For MgAl2O4 (Imma), the biaxial strain in the (010) plane giving a minimum optical phonon frequency of 208 cm⁻¹, with a tolerance of 1 cm⁻¹, was searched for. The calculations were carried out at the rigid-ion Morse level using LAMMPS 22 Jul 2025. Runs are available at -1.2, 0, +1.2 and +2.4 % only.

A first calculation was made at 0 %, yielding 213 cm⁻¹. The first value lies above the target. To establish which way to proceed, a second run was carried out at +1.2 %. The result was 208 cm⁻¹. This lies within the tolerance, and the search is ended.